We search 11 crystals of space group Cmmm for a density of 6.6 g/cm³, within 0.2 g/cm³. Each candidate is calculated in turn with revPBE in SIESTA 5.4.2. We already know the mean atomic mass of every candidate. The values are listed here.

```
candidate   mean atomic mass (u)
ZrSiGe2O8                  32.71
WMo3O8                     49.97
NbW                       138.37
TaIrO4                     72.86
TiSi                       37.98
TiTaO4                     48.80
NbRu3O8                    43.68
BaCa2Ti3O9                 33.67
HfTi2Pb3O9                 69.32
Ti3WO8                     37.95
Ti3NiSi8                   35.58
```

The choice follows a trend seen in earlier results for crystals of space group Cmmm. Those with a higher mean atomic mass mostly have a higher density.

We start with HfTi2Pb3O9. The calculated density is 8.6 g/cm³.

The result is too high. We turn to a lower mean atomic mass and choose TiTaO4 (48.80 u). It yields 7.0 g/cm³.

The last two results suggest, on a straight line, a mean atomic mass of about 43.67 u. So NbRu3O8 comes next, with 43.68 u. It gives 6.5 g/cm³.

The crystal matches the target within the tolerance. The search ends.